ZnBe2Al2Ni (Pm): matching a target lattice parameter b by varying the pressure

The question was at which pressure the lattice parameter b of ZnBe2Al2Ni (Pm) reached 4.754 Å, within 0.008 Å. We answered it with PBE calculations in VASP. The answer had to come from runs at 0, 4, 8 and 12 GPa. Those were the only settings allowed.

We started at 0 GPa. The result was 4.865 Å. Pressure usually shortens the lattice parameters. The value so far was too high, so this fixed the side to search. We ran 4 GPa and obtained 4.805 Å. We drew a straight line through the last two results. It hit the target near 7.4 GPa. We ran the closest setting, 8 GPa, and got 4.756 Å. The result was close enough to the target of 4.754 Å. The search ended after three runs.